## Finding the strain along the line at right angles to a shortest lattice vector under uniaxial stress at which HfNbTe2SeS (single layer) reaches a chosen mean nearest-neighbour distance

For HfNbTe2SeS (single layer), the question is what strain along the line at right angles to a shortest lattice vector under uniaxial stress gives a mean nearest-neighbour distance of 2.631 Å, within 0.001 Å. Runs at different settings were calculated in the unnamed code with PBEsol. No settings other than 0, +1.2, +2.4 and +4.8 % can be used in the calculations.

The first run, at 0 %, gives 2.623 Å. The current result is too low. From physics it is known that stretching a crystal usually moves its atoms apart. Following this, the next run used +1.2 % and gave 2.627 Å.

The last two results suggest, using a straight line, that the target lies at about +2.4 %. The run at +2.4 %, the nearest available setting, gives 2.630 Å. This result is close enough to the target of 2.631 Å, and the search stops after three runs.